The question was at which biaxial strain in the (001) plane the band gap of GaP (zinc blende) came to 1.37 eV, within 0.01 eV. This was answered by PBEsol calculations in VASP. We could run the calculations at -2.25, -1.5, -0.75 and 0 %, and at no other settings.

Run 1 was made at 0 % and gave 1.46 eV. The result of the first run, made at an end of the range of settings, was too high. That left only the settings on one side. -0.75 % was tried next and gave 1.37 eV. With 1.37 eV at -0.75 %, the target was met. Search complete after two runs.